For Fe3NiB2 (Cmcm), the biaxial strain in the (001) plane is varied until the maximum atomic spin moment equals 1.73 μB within 0.01 μB. Each run uses PBEsol in VASP 6.6.1. The available settings are restricted to -2, -1, 0, +1 and +2 %.

The first run, at 0 %, gives 1.80 μB.

The result exceeds the target, and one run gives no direction. The second run, at +2 %, yields 1.90 μB.

A straight line through the two latest results gives about −1.4 %. The nearest setting that can be used is −1 %. It gives 1.77 μB.

Fitting a straight line to the last two results puts the target near −1.9 %. The run is made at −2 %, the nearest available setting, and gives 1.73 μB.

This meets the target of 1.73 μB within the tolerance, and the search is complete after four runs.